Consider WMoSe2S2 (P-6m2). Calculations with GFN1-xTB in tblite 0.8.0 are used to find the biaxial strain in the (0001) plane at which its in-plane stress equals 1.8 GPa, to within 0.2 GPa. We are restricted to the settings -1, -0.5, +0.5 and +1 %, and no other runs can be performed.

Starting at -0.5 %, we find -1.0 GPa.

So far the value is too low. Since more stretching needs more tensile stress, the next setting should lie on the side that corrects this, and we therefore try +0.5 %, which gives 1.0 GPa.

If the last two results are joined by a straight line, the target falls at about +0.90 %. We calculate at +1 %, the available setting nearest to it, and get 1.9 GPa.

The result is within the tolerance of the target, so we stop here, having made three runs.

The table below lists all the runs described above, in the order in which they were made.

| strain (%) | in-plane stress (GPa) |
|---|---|
| -0.5 | -1.0 |
| 0.5 | 1.0 |
| 1 | 1.9 |